The aim is to find the share of F replaced by Cl at which Cs2PtF6 (Fm-3m) has a formation energy of -2.3842 eV/atom (tolerance 0.0400 eV/atom). Calculations were run with r2SCAN in the unnamed code. The available settings are limited to 0, 16.7, 50, 83.3 and 100 %.

Run 1 is at 83.3 % and gives -1.6580 eV/atom. Too high so far. To establish the direction, a second point is taken at 16.7 %, which yields -2.2412 eV/atom. From a linear estimate the target should lie at roughly 0 %. The run is made at 0 %, the closest available setting, and returns -2.4063 eV/atom. The value is accepted, being within the tolerance, and the search ends.